Adjusting share of Si replaced by Ge to reach a set lattice parameter b in Si5C7 (Cm)

This search looked for the share of Si replaced by Ge that brought the lattice parameter b of Si5C7 (Cm) to 2.7885 Å, with a tolerance of 0.0040 Å, using PET-MAD-S 1.6 in UPET 0.3.1. Only the settings 0, 40, 60, 80 and 100 % were available for the runs.

At 60 %, the first run gave 2.8030 Å. Being too high, the first result alone did not indicate which way to move. A second run at 40 % gave 2.7895 Å. This value was accepted as within the tolerance, which ended the search.